**Tuning the surface energy of CoPtSeO (R3m) through the thickness of a film with (11-20) faces**

We search for the thickness of a film with (11-20) faces that gives CoPtSeO (R3m) a surface energy of 0.620 J/m² within 0.008 J/m². The surface energy is calculated with PBE in GPAW 26.7.0. Only the settings 4.7, 6.3, 7.9 and 9.4 Å are available for calculation.

The first run, at 9.4 Å, gives 0.457 J/m². A value that is too low at the end of the range leaves only one direction open. This was the case for the first run. The next run used 7.9 Å. The calculation gave 0.459 J/m². A larger step in the same direction is needed. The run at 6.3 Å gives 0.622 J/m². The deviation from 0.620 J/m² is within the tolerance. In total, the search took three runs.

The following table gives every run described above, in the order of execution.

| thickness (Å) | surface energy (J/m²) |
|---|---|
| 9.4 | 0.457 |
| 7.9 | 0.459 |
| 6.3 | 0.622 |